The task is to find, among 15 crystals that contain tin, one whose minimum direct gap is 1.096 eV to within 0.200 eV. Each candidate is calculated in turn with HSE06@PBE in GPAW. The structures used here had already been relaxed with another method, r2SCAN. The mean atomic mass of all candidates is known beforehand and is given in the table.

```
candidate            mean atomic mass (u)
Sn2SeO3 (R-3m)                       60.7
KSn2Cl5 (I4/mcm)                     56.7
Si2Sn (P3m1)                         58.3
Sr3Hf2SnO9 (P4/mmm)                  58.8
Si2GeSnO8 (Pmmm)                     31.3
Si3SnO8 (P3m1)                       27.6
KYSn2O6 (Amm2)                       46.1
Si7Sn (P-43m)                        39.4
Sn2SeS3 (R-3m)                       68.8
ZrHfSn2S8 (C2/m)                     63.6
Zn2SnF6 (P-62m)                      40.4
SnO2 (P6_222)                        50.2
RbSn2P3O12 (R-3)                     33.8
CsRbSnI5Cl (Imm2)                   111.9
SnO2 (I4/mmm)                        50.2
```

Earlier results for crystals that contain tin suggest a trend: a higher mean atomic mass usually comes with a smaller minimum direct gap. The choice of candidates follows this trend.

The search starts at SnO2 (P6_222), and the minimum direct gap we obtain is 3.757 eV.

To bring the result down, we pick a crystal with a higher mean atomic mass, namely Sn2SeS3 at 68.8 u. The calculation gives 1.516 eV.

That is too high, so we turn to a crystal with a higher mean atomic mass: CsRbSnI5Cl, with 111.9 u. It gives 1.087 eV.

So this crystal fits the target within the tolerance, and we stop here.